**Biaxial strain in the (100) plane as a handle on the volume per atom of ZrPbSeO2 (P4mm)**

What we want is the biaxial strain in the (100) plane at which ZrPbSeO2 (P4mm) has a volume per atom of 18.65 Å³, give or take 0.05 Å³. To find it, we run PET-OMAD-S calculations in UPET 0.3.1. Here the choice is fixed in advance: a run is possible at -2, -1, 0, +1 and +2 % and at no other setting.

We start at 0 % and get 19.14 Å³. So far the result is too high. We know that stretching a crystal usually gives it more volume. That points us to −2 %, which comes out at 18.67 Å³. Here the result is inside the tolerance, and the search is done after two runs.